This entry seeks the share of Fe replaced by Co at which FeMoB (P-62m) has a lattice parameter c of 3.12 Å. A deviation of 0.01 Å is accepted. The runs use PBEsol in GPAW 26.7.0. Each run must use one of the settings 0, 33.3, 66.7 and 100 %.

The first run, at 0 %, gives 3.06 Å. The opening run used the extreme setting at one end. Its value lay below the target. The remaining candidates all lie on one side of it. Of these, 33.3 % comes next. It yields 3.12 Å. The tolerance is met. The search is complete after two runs.